### A crystal with a chosen band gap among crystals of space group P2

Aim: find which of 10 crystals of space group P2 has a band gap of 4.500 eV, within 0.200 eV. The band gap is calculated with PBE in GPAW 26.7.0, one candidate at a time. The structures used here come from a relaxation with PBEsol. That step came first. The mean atomic mass is already known for each candidate:

```
candidate    mean atomic mass (u)
Lu2TaNbO8                   62.65
Hf2TiSi3O12                 37.84
PdPtTe2Se2                 119.11
Si4GeSn3                    67.64
ZrSiO4                      30.55
ZrHfTiGeO8                  43.18
YScTa2O8                    51.98
Zr2TiVSi8                   42.16
InAu9Sn2                   177.08
Zr2TiTaSi8                  53.00
```

The choice uses a trend seen before in crystals of space group P2. Crystals of this kind with a higher mean atomic mass mostly have a smaller band gap. InAu9Sn2 is calculated first. The band gap is 0.000 eV. Below the target. Next candidate: Si4GeSn3, with a lower mean atomic mass of 67.64 u. Result: 0.000 eV. The last result is too low, so the search moves to a lower mean atomic mass. ZrSiO4 (30.55 u) gives 4.556 eV. This crystal is the one sought. The search ends.